**Crystals that contain sulfur: search for a prescribed effective hole mass**

This section describes a search among 14 crystals that contain sulfur for one whose effective hole mass equals 1.6 mₑ, within 0.1 mₑ. Each candidate is calculated individually with PBEsol in VASP 6.6.1. The following table gives the minimum direct gap of each candidate, taken from previous calculations.

```
candidate   structure  minimum direct gap (eV)
Na5YSe2S2        P2_1                      2.6
AlInS3            R32                      1.7
NaLiCu2S2        Immm                      1.6
Si2CSO             Cc                      2.8
Ag2S            Pn-3m                      1.7
Mg2SnS3          Immm                      1.0
HfSnS4            I-4                      1.6
Li2WSnS6           R3                      0.6
K2SI3Br3          R3m                      0.9
MgCdSeS          Pmm2                      1.6
Zn6TeSe3S2         Pm                      0.9
NaS             P-62m                      1.7
Mg2Hg2Te3S       Pmm2                      0.4
SiPbS4            I-4                      1.0
```

For crystals that contain sulfur, previous results indicate that the effective hole mass is mostly larger where the minimum direct gap is larger. The next candidate is chosen on this basis. For MgCdSeS, the first crystal considered, the calculation gives 0.4 mₑ. Since the result falls short of the target, the next candidate should have a larger minimum direct gap. Si2CSO, at 2.8 eV, is selected and yields 1.6 mₑ. This crystal meets the criterion, and no further candidates need to be examined.